Goal: a band gap of 1.07 eV for TiGeO4 (Cmmm), within 0.01 eV, set by biaxial strain in the (010) plane. All runs are PBE calculations in CP2K 2026.2. Only the following settings are available for runs: -0.5, 0, +0.5 and +1 %.

At 0 %, the result is 1.10 eV.

This is too high, and one run does not show which direction lowers it. A second run at +0.5 % gives 1.07 eV. With this result inside the tolerance, the search ends. It took two runs.